**Which share of Ca replaced by Sr gives CaS (rock salt) the shear modulus we want?**

At which share of Ca replaced by Sr does the shear modulus of CaS (rock salt) reach 32.04 GPa, to within 0.40 GPa? Calculations with PET-OMAD-S in UPET can answer that. Runs are possible at 0, 25, 50, 75 and 100 %, and at no other settings.

Starting at 50 %, the calculation gives 35.68 GPa. Too high, then. To learn which way the value moves, a second calculation at 0 % follows, and it yields 40.20 GPa. By a linear estimate from the last two runs, the target lies near 90 %. The run at 100 %, the nearest setting available, gives 32.16 GPa. That meets the target within the tolerance, so no further runs are needed.